Crystals that contain phosphorus screened by band gap

Of 15 crystals that contain phosphorus, one with a band gap of 1.82 eV, within 0.07 eV, is sought. Each candidate is calculated in turn with r2SCAN in VASP. The mean atomic mass of each candidate is already known:

| candidate | structure | mean atomic mass (u) |
|---|---|---|
| Hf3Si3P8 | Imm2 | 62.0 |
| Al5B2P7 | R3m | 26.7 |
| AlMo4P2C | P-3m1 | 60.6 |
| Nb2AsP | Cm | 72.9 |
| AlGa2In2P5 | C222 | 55.1 |
| Ga2SbP | Cm | 73.0 |
| Y4P2Te3 | P-43m | 88.9 |
| Al3In3Sb2AsP3 | P1 | 69.7 |
| Ca2ZnP2 | I4/mmm | 41.5 |
| CsK2P | Heusler | 60.5 |
| AlIn5SbAs3PN | P1 | 82.7 |
| Al7As6P | R3 | 47.8 |
| AlIn3P2O10 | P1 | 37.1 |
| Ga5SbAs3P | Cm | 72.6 |
| GaInSbP | P3m1 | 84.3 |

Among crystals that contain phosphorus, a higher mean atomic mass has mostly gone with a smaller band gap in earlier results. The choice of candidate follows this trend. For Y4P2Te3, the first candidate, the band gap is 0.32 eV. Below the target, so the choice moves to a lower mean atomic mass. CsK2P (60.5 u) gives 1.76 eV. The target is 1.82 eV, and this crystal meets it. Total: two runs.